I wanted to find which of 12 films with (110) faces has an electron affinity of 0.9 eV, within 0.1 eV, calculating the electron affinity for one candidate at a time with HSE06@PBE in GPAW. All structures used here had first been relaxed with PBEsol.

The table below gives the band gap of each candidate, taken from earlier calculations.

```
candidate      crystal structure    film  band gap (eV)
HfSiO4(110)             I4_1/amd  11.6 Å          6.390
Sn2SeS3(110)                Imm2  15.7 Å          1.343
LiCl(110)              rock salt  16.1 Å          6.401
ZnBeO2(110)                I-42d   6.0 Å          4.520
GeS2(110)                  I-42d   5.9 Å          3.079
ZnSe2(110)                  Pa-3   8.8 Å          1.784
LiF(110)               rock salt  21.3 Å          8.062
Si2N2O(110)               Cmc2_1   9.4 Å          5.167
GaAlN2(110)               P4/mmm  10.4 Å          1.843
BeSnP2(110)                I-42d   3.8 Å          1.671
Sr2InPO6(110)              Fm-3m   5.4 Å          3.490
Pb5TeS4(110)                I4/m   6.7 Å          1.298
```

For films with (110) faces, earlier results show that a larger band gap mostly goes with a smaller electron affinity, and I choose the next candidate on that basis. I started with ZnSe2(110) and obtained 3.9 eV. The result is above the target. Next came LiCl(110), with a larger band gap of 6.401 eV, which gave 1.3 eV. To bring the value down, I picked LiF(110), with a larger band gap (8.062 eV), and got 0.9 eV. This crystal is the one I was looking for.